## Candidates for a target band gap among crystals that contain barium

The task is to find which of 16 crystals that contain barium has a band gap of 0.610 eV, within 0.100 eV. Single-candidate runs with optB88-vdW in VASP are used.

The candidates and their formation energy, taken from earlier calculations:

| candidate | structure | formation energy (eV/atom) |
|---|---|---|
| BaAgBi | P6_3/mmc | -0.72 |
| Ba2GaSbO6 | P4/mmm | -2.42 |
| Ba2LuSbO6 | Fm-3m | -3.01 |
| BaSrZn2O4 | Amm2 | -2.35 |
| BaAuBi | P6_3/mmc | -0.86 |
| Ba3GaO | Pm-3m | -1.34 |
| BaAlSiH | P3m1 | -0.54 |
| Ba3Sn2O7 | I4/mmm | -2.61 |
| BaCd2S3 | Cmmm | -1.05 |
| Ba2AgAuBi2 | P-3m1 | -0.79 |
| Ba2AgAuBi2 | P-6m2 | -0.79 |
| BaZnO2 | Cmcm | -2.33 |
| Ba2AuAs | Heusler | -1.11 |
| Ba3Zr2O7 | I4/mmm | -3.56 |
| Ba2YSbO6 | Fm-3m | -3.02 |
| Ba2LaSbO6 | Fm-3m | -2.93 |

Trend for crystals that contain barium from earlier results: higher formation energy, mostly smaller band gap. The search follows this trend.

Run 1: Ba2AgAuBi2 (P-3m1), band gap 0.000 eV.

Since the result falls short of the target, the search turns to Ba2AuAs, whose formation energy is lower, at -1.11 eV/atom. Its result is 0.584 eV.

This meets the target within the tolerance, and the search among the crystals ends here.